# Screening crystals that contain lanthanum by density

Here the search runs over 11 crystals that contain lanthanum. The aim is a density of 5.98 g/cm³, within 0.10 g/cm³, and each candidate is calculated separately with PBE in SIESTA 5.4.2. The following table lists the known mean atomic mass of every candidate.

```
candidate     structure  mean atomic mass (u)
LaYO3              P3m1                 55.16
La3Rh3Sn2Sb        Amm2                120.52
La3In        Cu3Au type                132.89
KLaZr2O6         P4/mmm                 45.64
LaH2F            P4/mmm                 39.98
LaSn2PbO6           R32                 67.95
Sr2LaNbO6        P4/mmm                 50.30
Li2LaSn         Heusler                 67.88
LaRu3Si2         P6/mmm                 83.05
LaZn2SbO6           R-3                 48.74
La2Al2I        P6_3/mmc                 91.74
```

Earlier results for crystals that contain lanthanum show that those with a higher mean atomic mass mostly have a higher density. This guides the choice of the next candidate.

Starting with La3Rh3Sn2Sb, we find a density of 8.50 g/cm³. This is too high, so the next candidate should have a lower mean atomic mass: LaSn2PbO6, with a mean atomic mass of 67.95 u. It gives 7.48 g/cm³. To bring the value down, we move to a lower mean atomic mass and take LaH2F, at 39.98 u. The calculation gives 2.67 g/cm³. Joining the last two results by a straight line, we expect the target at a mean atomic mass of about 59.23 u. Among those left, LaYO3 (55.16 u) is nearest and gives 5.98 g/cm³. Its result lies within the tolerance of the target, so this is the crystal sought, found after four runs.